For TiMoN2 (P6_3/mmc), we want to find the biaxial strain in the (0001) plane at which the mean nearest-neighbour distance comes to 2.147 Å, within 0.001 Å. We answer this with calculations using PBE in VASP. It helps to know from the start that runs are possible only at -3, -2, -1 and 0 % and at no setting in between.

The search starts at −3 %, where the result is 2.128 Å. Let us use what we know from physics. The current value is too low, and stretching a crystal usually moves its atoms apart. That points us toward −2 %, and the calculation gives 2.137 Å. A straight line through the last two runs reaches the target at about −0.9 %. The nearest setting available is −1 %, and it gives 2.146 Å. This is within the tolerance, so we stop. In total the search needed three runs.